The question was which of 10 crystals that contain cadmium reaches a band gap of 2.053 eV within 0.100 eV, and we answered it by calculating one candidate at a time with HSE06 in VASP. We took structures that had already been relaxed with PBEsol. We already had the mean atomic mass of each candidate, listed here.

```
candidate          mean atomic mass (u)
CdSiH2O4 (Pm)                        26
ZnCdRh4O8 (F-43m)                    51
CdTe (NiAs type)                    120
CdSnO3 (R32)                         56
MgCd3Te4 (Pm)                       109
ZnCdO2 (P-4m2)                       52
MgCd3Te4 (Cc)                       109
CdSnPbSe3 (P3m1)                    113
Ca2Mg2CdO5 (Immm)                    32
CdHgTeSe (Pmm2)                     130
```

The choice is guided by earlier results for crystals that contain cadmium, in which a higher mean atomic mass mostly came with a smaller band gap.

The search began with ZnCdRh4O8, with a result of 2.798 eV.

Too high, so a higher mean atomic mass was needed next. CdSnO3, with a mean atomic mass of 56 u, yields 2.065 eV.

That is close enough to the target, 2.053 eV, and the search ends with this crystal after two runs.